**Strain along the line at right angles to a shortest lattice vector under uniaxial stress required for a given film height in GaTe (single layer)**

The strain along the line at right angles to a shortest lattice vector under uniaxial stress at which GaTe (single layer) attains a film height of 4.946 Å, within 0.004 Å, is sought through calculations with r2SCAN in GPAW 26.7.0. Values exist only at 0, +1.5, +3 and +6 %, with no intermediate settings.

Initially, at +6 %, the value is 4.859 Å. Since the result at the extreme setting was already too low, the search continues on the one remaining side with +3 %, which gives 4.905 Å.

By a straight line through the two latest runs, the target lies at about +0.3 %, so 0 % is next, giving 4.948 Å. As this lies within the tolerance, no further runs are needed. The search took three runs.